**Screening crystals of four elements for a wanted density**

Using LAMMPS with EAM, candidates among 15 crystals of four elements are calculated one by one until one has a density of 11.03 g/cm³, within 0.20 g/cm³. Listed below is the mean atomic mass of every candidate, known in advance.

\begin{tabular}{lrr}
\hline
candidate & structure & mean atomic mass (u) \\
\hline
Fe2Co2Ni7Cu & P-4m2 & 58.66 \\
FeNiPdPt & P4/mmm & 104.01 \\
Co3Ni3PtW & P-4m2 & 91.47 \\
Fe2Ni2PdPt3 & Cmmm & 115.09 \\
CoNiPd2Pt2 & P2\_1/m & 120.10 \\
FeNiPdPt & R3m & 104.01 \\
CoNi2Cu4Pt & P4/mmm & 78.20 \\
FeCoNi5Pt & Immm & 75.42 \\
Co2Ni3Pd2Pt & Pmm2 & 87.73 \\
TiNiCuW & F-43m & 88.49 \\
Co2NiCu4Pt & P4mm & 78.23 \\
Fe2Ni4CuPt & P2/m & 75.64 \\
Fe2CoNi3Pt2 & Pmm2 & 92.11 \\
NiCu7Ag2Pt2 & Pmmm & 92.45 \\
CoNi4Pd8Pt3 & R3m & 108.14 \\
\hline
\end{tabular}

Earlier results for crystals of four elements show that those with a higher mean atomic mass mostly have a higher density. This guides the choice.

The first calculation, for NiCu7Ag2Pt2, gives 11.86 g/cm³. The result is above target. Next comes Co2Ni3Pd2Pt, whose mean atomic mass is lower at 87.73 u, and it gives 11.73 g/cm³. Linear estimate: target at a mean atomic mass near 62.31 u. Of the remaining candidates, Fe2Co2Ni7Cu at 58.66 u comes closest. Result: 8.74 g/cm³. On a linear estimate, the required mean atomic mass is about 80.92 u. The nearest remaining crystal, Co2NiCu4Pt with 78.23 u, gives 11.00 g/cm³. This crystal fits the target, and the search ends after four runs.